Target longitudinal speed of sound of InP (zinc blende) reached through the share of In replaced by Ga

Calculations with PBEsol in VASP 6.6.1 are used to find the share of In replaced by Ga at which InP (zinc blende) has a longitudinal speed of sound of 5.88 km/s, to within 0.09 km/s. No settings other than 0, 25, 50, 75 and 100 % were considered in the runs.

The search is started at 50 %, which gives 5.33 km/s. Too low a value is obtained, so a second run is made at 25 % to establish the direction. The result is 5.05 km/s. From the last two runs, a straight line suggests about 99 %. The closest setting available is 100 %, which yields 6.13 km/s. The target is estimated at about 83 % by a straight line through the last two points. A run at 75 %, the nearest available setting, gives 5.68 km/s. The search ends without a match. Between the adjacent settings 75 % and 100 % the target of 5.88 km/s is crossed, but both results are outside the tolerance. The nearest is 75 % with 5.68 km/s, and interpolation suggests about 86 %.